## Which of the crystals that contain lead has the wanted Debye temperature

Which of 9 crystals that contain lead has a Debye temperature of 292.3 K, within 8.0 K? The Debye temperature is calculated for one candidate at a time with PET-OMat-S in UPET 0.3.1.

The mean atomic mass of each candidate is already known and listed below.

| candidate | structure | mean atomic mass (u) |
|---|---|---|
| ZnWPb2O6 | Fm-3m | 76 |
| HgPb2Te3 | Imm2 | 166 |
| HgPbSeS | P4/mmm | 130 |
| VPbO4 | Cmmm | 54 |
| Si5Pb | P-1 | 58 |
| Ge12SnPb3 | Pm | 101 |
| ZnNi2Pb | Heusler | 97 |
| CdPbSe2 | R-3m | 119 |
| SiGePbC | I2_12_12_1 | 80 |

Within crystals that contain lead, the Debye temperature is mostly lower where the mean atomic mass is higher. Earlier results show this trend. It guides which candidate comes next.

HgPbSeS is calculated first. It gives 177.6 K.

Too low. ZnNi2Pb is chosen next for its lower mean atomic mass of 97 u. The result is 167.4 K.

The result for ZnNi2Pb moved away from the target, against the rule of thumb. The mean atomic mass is not all that counts. Since the result was too low, we chose VPbO4, with a lower mean atomic mass of 54 u. It gave 456.9 K.

Too high. ZnWPb2O6 is chosen next for its higher mean atomic mass of 76 u. The result is 294.4 K.

This crystal is the match. The search took four runs.